## The biaxial strain in the (0001) plane at which Al3As2P (P3m1) attains a chosen mean nearest-neighbour distance

We next determine the biaxial strain in the (0001) plane that gives Al3As2P (P3m1) a mean nearest-neighbour distance of 2.399 Å, within 0.002 Å, through a series of PBEsol calculations in Quantum ESPRESSO. Runs are available at -2.4, -1.2, 0, +1.2 and +2.4 % and at no other settings.

At 0 %, the starting point, the result is 2.411 Å. The value so far is too high. Since stretching a crystal usually moves its atoms apart, the next run moved to -1.2 %, which gave 2.399 Å. That result lies within the tolerance, and no further runs were needed. The search took two runs in total.